### Finding the biaxial strain in the (001) plane that gives Cd2TeS (P-4m2) the wanted mean nearest-neighbour distance

This entry searches for the biaxial strain in the (001) plane at which the mean nearest-neighbour distance of Cd2TeS (P-4m2) is 2.6212 Å, allowing 0.0010 Å. Stillinger-Weber calculations in LAMMPS 22 Jul 2025 supply the values. The calculations can be set up at -0.75, 0, +0.75 and +1.5 %, and at no other settings.

I start at -0.75 %, which gives 2.6127 Å. The value so far is too low. Since stretching a crystal usually moves its atoms apart, the next run moves to 0 %, which gives 2.6205 Å. This meets the target of 2.6212 Å within the tolerance, which ends the search.